## Searching crystals that contain cadmium for a target minimum direct gap

Which of 9 crystals that contain cadmium has a minimum direct gap of 1.36 eV, within 0.04 eV? Minimum direct gap is calculated one candidate at a time with r2SCAN in the unnamed code. The input structures are PBE relaxed structures.

Mean atomic mass is known for all candidates and listed here:

\begin{tabular}{lr}
\hline
candidate & mean atomic mass (u) \\
\hline
Mg4CdO5 (R-3m) & 29.0 \\
Zn4CdGeO6 (Cm) & 45.2 \\
Zn3CdSe2S2 (P3m1) & 66.3 \\
Zn2In2CdO6 (R3m) & 51.7 \\
Mg3CdGe4O8 (Pm) & 37.7 \\
Zn3CdS4 (P3m1) & 54.6 \\
ZrCdSeC (P3m1) & 73.7 \\
ZnCdTeSe (R3m) & 96.1 \\
Cd7HgSe2S6 (Cm) & 83.6 \\
\hline
\end{tabular}

For crystals that contain cadmium, earlier results link a higher mean atomic mass mostly to a smaller minimum direct gap, which guides the next choice.

Run 1 is Mg4CdO5, with minimum direct gap at 2.93 eV. To bring the result down, Cd7HgSe2S6 was tried, having a higher mean atomic mass of 83.6 u. It gives 1.03 eV. By a straight line through the last two points, the target lies near 74.1 u in mean atomic mass. ZrCdSeC (73.7 u) is nearest and gives 1.34 eV. It is within tolerance, so this is the crystal sought.